The question here is which of 11 crystals that contain zirconium has a Young's modulus of 353 GPa, within 8 GPa, where the Young's modulus is calculated with PET-OMAD-S in UPET one candidate at a time.

Below is the formation energy of every candidate as obtained in earlier calculations.

```
candidate   structure  formation energy (eV/atom)
ZrTe          WC type                     −0.9917
ZrHfNbN3         Imm2                     −1.7129
ZrHf2TiSi4         Pm                     −0.9071
ZrTi7Si8         Pmmm                     −0.6132
ZrTiN          Pmn2_1                     −1.4165
ZrTi3Ge2         I4mm                     −0.7284
ZrTiSiGe         Pmmm                     −0.5843
ZrNb3Al2C2       P3m1                     −0.6130
ZrAl2Ru         F-43m                     −0.4767
ZrVSi2         Pmc2_1                     −0.6529
ZrNbSiC           R3m                     −0.6802
```

Among crystals that contain zirconium, a higher formation energy has mostly gone together with a lower Young's modulus in earlier results. We use this to choose the next candidate.

The search begins with ZrHf2TiSi4, at 223 GPa. Below target. A candidate with a lower formation energy is taken: ZrHfNbN3, formation energy = −1.7129 eV/atom, giving 355 GPa. This is the crystal we were looking for, so the search ends here, after two runs.